### Selecting by band gap from a set of crystals of space group Cm that contain arsenic

The task is to find, among 10 crystals of space group Cm that contain arsenic, one whose band gap is 0.33 eV to within 0.05 eV. Each candidate is calculated in turn with LDA in GPAW. The table below lists the candidates with their mean atomic mass, which is already known.

| candidate | mean atomic mass (u) |
|---|---|
| Al2InBi2As | 110.28 |
| Al2Ga2AsP3 | 45.16 |
| B4AsP3 | 26.39 |
| Al2InSb2As | 81.20 |
| TaNbAsP | 94.94 |
| AlGa2In2As5 | 77.07 |
| GaAl3As4 | 56.29 |
| AlGa2InAs4 | 72.62 |
| Al2In2As3P | 67.42 |
| Al6AsP5 | 32.64 |

Since earlier results for crystals of space group Cm that contain arsenic show the band gap mostly falling as the mean atomic mass rises, we choose candidates with this in mind.

We start with TaNbAsP. The calculation gives 0.00 eV.

The value falls short, which points to a crystal with a lower mean atomic mass. For AlGa2In2As5 (mean atomic mass 77.07 u) the calculation yields 0.32 eV.

That matches the target of 0.33 eV, and the search is complete.